## Screening crystals of space group P6/mmm for a chosen linear thermal expansion coefficient at 300 K

Which of 9 crystals of space group P6/mmm has a linear thermal expansion coefficient at 300 K of 7.45 ×10⁻⁶/K, within 0.20 ×10⁻⁶/K? To answer this, the linear thermal expansion coefficient at 300 K was calculated one candidate at a time using PBEsol in VASP.

The table below gives the Debye temperature for each candidate, taken from earlier calculations.

| candidate | elastic Debye temperature (K) |
|---|---|
| LuYCo6B4 | 592 |
| ScB2 | 1119 |
| HfTa3B8 | 669 |
| CaPd5 | 332 |
| Hf3TiB8 | 790 |
| BaPd5 | 280 |
| NiSn | 324 |
| LaHg2 | 179 |
| SrPd5 | 308 |

Since earlier results for crystals of space group P6/mmm show that a higher Debye temperature generally comes with a smaller linear thermal expansion coefficient at 300 K, this was used as a guide in the search. The first candidate is ScB2, whose linear thermal expansion coefficient at 300 K comes out as 5.65 ×10⁻⁶/K. The result is too low, which points to a lower Debye temperature. The next candidate is therefore Hf3TiB8, with a Debye temperature of 790 K, and it gives 4.76 ×10⁻⁶/K. The value for Hf3TiB8 moved away from the target instead of toward it, so the Debye temperature is not the whole story, and further candidates were tried. Because the last result is too low, LuYCo6B4 was taken next, as its Debye temperature of 592 K is lower, and the calculation gives 7.50 ×10⁻⁶/K. As this falls within the allowed deviation from 7.45 ×10⁻⁶/K, this crystal is the one that was sought, and the search stopped here.